## Finding a crystal with a chosen elastic constant C33 among crystals of space group P3m1 that contain sulfur

Which of these 9 crystals of space group P3m1 that contain sulfur has an elastic constant C33 of 189 GPa, within 4 GPa? We find out by running PET-OMAD-S in UPET on one candidate at a time. We know the mean nearest-neighbour distance of every candidate from earlier calculations. The table shows them.

```
candidate   mean nearest-neighbour distance (Å)
ZnBeS2                                   2.1551
MgCd2SeS2                                2.5013
TiWSeS                                   2.4541
Hg8SeS7                                  2.5477
Hg4TeSe2S                                2.6303
Cd4HgS5                                  2.5258
Cd4TeSe2S                                2.6163
Zn4TeSe2S                                2.4220
CdCu3Se2S2                               2.2914
```

Among crystals of space group P3m1 that contain sulfur, a larger mean nearest-neighbour distance mostly goes with a lower elastic constant C33, judging by earlier results. That guides our choice here. First up is Hg8SeS7. It comes out at 88 GPa. Since we're below the target, we try CdCu3Se2S2, with its smaller mean nearest-neighbour distance of 2.2914 Å. It gives 121 GPa. Too low. We move to a smaller mean nearest-neighbour distance and take ZnBeS2, whose mean nearest-neighbour distance is 2.1551 Å. It gives 188 GPa. Here we find it: this is the crystal we are after.